This record follows a search for the thickness of a film with (110) faces that brings the mean nearest-neighbour distance of VNiSi (half-Heusler) to 2.297 Å, within 0.002 Å. All runs used PBEsol in Quantum ESPRESSO. Calculations are available only at the following settings: 3.8, 5.7, 7.7 and 9.6 Å.

At 5.7 Å, the first run gives 2.293 Å.

That is too low, and one run alone does not show which way to go, so a second run is made at 9.6 Å. It gives 2.298 Å.

Since this is within the tolerance, the search is complete.